Among 10 crystals that contain tellurium, the crystal with an elastic constant C12 of 18 GPa, within 1 GPa, was searched for by calculating candidates individually with PET-OMAD-S in UPET.

The volume per atom of each candidate, as obtained in earlier calculations, appears in the table below.

| candidate | structure | volume per atom (Å³) |
|---|---|---|
| LuTlTe2 | R-3m | 31.8 |
| ZnCd2TeS2 | P3m1 | 25.7 |
| SrTe | rock salt | 36.1 |
| TeSe7 | Pm-3m | 22.8 |
| Cd2TeS | R3m | 29.2 |
| Sn3TeSe2 | P-3m1 | 27.8 |
| Zn5Te2SeS2 | I-4m2 | 23.2 |
| Zn2Sn2TeSe3 | P4/mmm | 23.5 |
| NiTe | NiAs type | 17.9 |
| Al2CdTe4 | I-4 | 31.6 |

Among crystals that contain tellurium, earlier results show that a larger volume per atom generally goes with a lower elastic constant C12. This trend guided the choice of candidates.

The first candidate, ZnCd2TeS2, gave an elastic constant C12 of 38 GPa.

With the result above the target, the search moved to Al2CdTe4, whose volume per atom is larger at 31.6 Å³, and obtained 18 GPa.

This crystal thus satisfies the target of 18 GPa and concludes the search.